Our aim was to identify, among 9 crystals that contain aluminium, a crystal with a longitudinal speed of sound of 5.46 km/s to within 0.10 km/s. Each candidate's longitudinal speed of sound was calculated in turn with PBE in VASP 6.6.1. The table below gives the mean atomic mass of each candidate, which was known before the search began.

| candidate | mean atomic mass (u) |
|---|---|
| YAlO3 (R32) | 33 |
| Al3As2P (Imm2) | 44 |
| AlP (wurtzite) | 29 |
| Al3InN4 (P-43m) | 31 |
| AlGa3Sb2P2 (Amm2) | 68 |
| Al3P2N (P3m1) | 26 |
| TaAl12 (Im-3) | 39 |
| AlRh (P3m1) | 65 |
| AlBAs2 (P3m1) | 47 |

The selection was guided by the trend seen earlier for crystals that contain aluminium, in which a higher mean atomic mass mostly comes with a lower longitudinal speed of sound.

A first calculation, for YAlO3, yielded a longitudinal speed of sound of 7.59 km/s.

This is too high, so we turned next to a crystal with a higher mean atomic mass, namely AlRh, whose mean atomic mass is 65 u. It gave 5.49 km/s.

With this result the sought crystal had been found, and no further candidates were examined.